We searched for the biaxial strain in the (001) plane that brings the band gap of WMo2TeO12 (Cm) to 2.50 eV within 0.02 eV, using HSE06@PBE in GPAW 26.7.0. All crystal structures had been relaxed with PBEsol before these calculations. The calculations are limited to -1.5, -1, -0.5 and 0 %.

At -1 %, the starting value is 2.57 eV. The value is too high. With only one point, the direction is unclear, so we try -0.5 %, which gives 2.46 eV. Between the neighbouring settings -1 % and -0.5 % the result passes 2.50 eV, but neither lies within tolerance. The best available is -0.5 %, giving 2.46 eV. A linear estimate places the target at about -0.68 %.